### Screening crystals that contain aluminium by shear modulus

The task is to find, among 11 crystals that contain aluminium, a crystal with a shear modulus of 79.15 GPa, to within 3.00 GPa. Each candidate is calculated separately with SevenNet-l3i5 in SevenNet.

Before we begin, it helps to see what is known. Earlier calculations give the following formation energies for the candidates.

| candidate | formation energy (eV/atom) |
|---|---|
| AlInBiAs (R3m) | -0.099 |
| Zn6Al3GaO12 (Cm) | -1.948 |
| Al5Ni (P4/mmm) | -0.251 |
| LiAlTe2 (R-3m) | -0.599 |
| Al3NiPt (P3m1) | -0.838 |
| AlIn5Sb2As4 (C222) | -0.226 |
| MgAlGaO4 (Imma) | -2.547 |
| Zr4AlN3 (P6_3/mmc) | -1.422 |
| Y2Sc2AlN5 (R3m) | -1.590 |
| TaAlPb2O6 (Amm2) | -2.198 |
| Zn6Al3GaO12 (Pm) | -1.948 |

We can make use of earlier results for crystals that contain aluminium. In those, the formation energy and the shear modulus mostly move in opposite directions, so a higher formation energy points to a lower shear modulus.

1. First in line is Al3NiPt. The calculated shear modulus is 48.91 GPa.
2. Too low. To bring the value up, we move to a lower formation energy. The next candidate is Y2Sc2AlN5 with -1.590 eV/atom, and it gives 97.82 GPa.
3. The last two results define a straight line. It reaches the target at a formation energy of roughly -1.303 eV/atom, so we take Zr4AlN3, with -1.422 eV/atom. The result is 77.33 GPa.

This is within the tolerance of the target, so this crystal is the one we were looking for.